### Searching over the strain along [001] under uniaxial stress for a wanted band gap of LiGaO2 (P4/mmm)

We look for the strain along [001] under uniaxial stress at which LiGaO2 (P4/mmm) has a band gap of 2.532 eV. A result within 0.030 eV of this counts as a match. All runs use G0W0@PBE in VASP 6.6.1. The crystal structures used here were relaxed beforehand with a different method, PBE. To answer this, we work with a short list of settings: -3, -2, -1 and 0 %. No other settings can be used for the runs.

The first run, at -3 %, gives 2.886 eV.

With -1 %, the next run gives 2.514 eV. We chose this setting because the first run, made at one end of the range, gave a value that was too high, which leaves only the settings on one side.

This is close enough to the target of 2.532 eV, so the search ends after two runs.

Interpolation between the calculated points puts the exact value of 2.532 eV at about -1.10 %.